Matching a chosen net spin moment per atom within crystals of space group P6_3/mmc

One at a time, 10 crystals of space group P6_3/mmc are calculated with PBE in GPAW until one has a net spin moment per atom of 0.74 μB, within 0.04 μB. The table lists the mean nearest-neighbour distance for each candidate, taken from earlier calculations.

```json
[
  {"candidate": "Co", "mean nearest-neighbour distance (Å)": 2.487},
  {"candidate": "TiZnSn", "mean nearest-neighbour distance (Å)": 2.761},
  {"candidate": "VHI", "mean nearest-neighbour distance (Å)": 2.114},
  {"candidate": "MnNiGe", "mean nearest-neighbour distance (Å)": 2.447},
  {"candidate": "Mn3Sn", "mean nearest-neighbour distance (Å)": 2.536},
  {"candidate": "TaFe2", "mean nearest-neighbour distance (Å)": 2.526},
  {"candidate": "CsCuBr3", "mean nearest-neighbour distance (Å)": 2.863},
  {"candidate": "RbNiCl3", "mean nearest-neighbour distance (Å)": 2.641},
  {"candidate": "KMnI3", "mean nearest-neighbour distance (Å)": 3.132},
  {"candidate": "InCoNi", "mean nearest-neighbour distance (Å)": 2.534}
]
```

Earlier results suggest a rule for crystals of space group P6_3/mmc. Those with a larger mean nearest-neighbour distance mostly show a smaller net spin moment per atom, and the next candidate is picked accordingly. The first candidate is InCoNi, with a net spin moment per atom of 0.33 μB. Since the value is too low, MnNiGe is chosen for its smaller mean nearest-neighbour distance of 2.447 Å. Its result is 0.96 μB. Joining the last two points with a straight line gives a mean nearest-neighbour distance near 2.477 Å. Co, with 2.487 Å, is nearest among the rest and gives 1.63 μB. The result for Co moved away from the target, against the rule of thumb. So mean nearest-neighbour distance is not all that counts. The search continues. Since the value is too high, TaFe2 is chosen for its larger mean nearest-neighbour distance of 2.526 Å. Its result is 0.73 μB. This crystal is the one sought. The search is complete after four runs.